## Data on VMoSeS3 (P3m1): biaxial strain in the (0001) plane and the resulting net spin moment per atom

Runs with WC in FLEUR are used to find the biaxial strain in the (0001) plane at which VMoSeS3 (P3m1) has a net spin moment per atom of 0.068 μB, to within 0.004 μB. Before these calculations, the crystal structures were relaxed with PBE+D3(BJ). Calculations are available only at the following settings: -3.6, -2.4, -1.2 and 0 %.

The first setting tried is 0 %, and the value there is 0.088 μB. With the first value too high at an end of the available range, all remaining settings lie on one side of it. Next comes -2.4 %, at which the result is 0.034 μB. A linear estimate based on the last two runs gives about -0.9 %. Taking the nearest available setting, -1.2 %, the result is 0.070 μB. This is within the tolerance, and the search ends after three runs.

Below, the runs set out above are listed in full, in the order in which they were made.

```
strain (%)  net moment per atom (μB)
0                              0.088
-2.4                           0.034
-1.2                           0.070
```